Among 10 crystals that contain sulfur, we seek one whose volume per atom is 24.0 Å³, to within 0.3 Å³. Runs in VASP with rev-vdW-DF2 give the volume per atom candidate by candidate. Already known for each candidate is the mean atomic mass, listed here:

| candidate | mean atomic mass (u) |
|---|---|
| Mo2Sn3S10 (C2/m) | 58 |
| GaBS2 (P-6m2) | 36 |
| Ge4Te4SeS3 (P3m1) | 81 |
| SiS2 (P4_2/nmc) | 31 |
| W2SeS3 (P3m1) | 90 |
| GaHgSeS (R3m) | 95 |
| Ge2Sn2TeSeS2 (Pm) | 82 |
| BiSb5Te3Se4S2 (P1) | 105 |
| AlGe2SbS5 (P3m1) | 50 |
| HgSnS2 (P4mm) | 96 |

The choice follows a trend seen in earlier results for crystals that contain sulfur. Those with a higher mean atomic mass mostly have a larger volume per atom.

The candidate W2SeS3 goes first and gives 18.3 Å³. The result stays under the target. The next candidate, BiSb5Te3Se4S2, has a higher mean atomic mass (105 u) and gives 28.7 Å³. The linear estimate from the last two results is a mean atomic mass of about 98 u. The nearest remaining candidate is HgSnS2, at 96 u, which gives 24.9 Å³. A straight line through the last two results puts the target at a mean atomic mass of about 94 u. Of the remaining candidates, GaHgSeS comes closest (95 u) and gives 24.0 Å³. This is the crystal sought. The search takes four runs in all.